# Finding the right share of Pb replaced by Sn for a chosen mean nearest-neighbour distance in LaPb3 (Cu3Au type)

Calculations with WC, run in SIESTA 5.4.2, are used to find the share of Pb replaced by Sn that brings the mean nearest-neighbour distance of LaPb3 (Cu3Au type) to 3.43 Å, allowing 0.01 Å either way. The choice is limited, as the calculations can be carried out only at 0, 33.3, 66.7 and 100 %.

The opening run is made at 66.7 % and returns 3.40 Å.

This is below the target, but one run alone cannot say in which direction to move. A second run at 33.3 % gives 3.44 Å.

The result is within the tolerance, so the search finishes after two runs.

An interpolation between the runs places the exact value of 3.43 Å at about 41.6 %.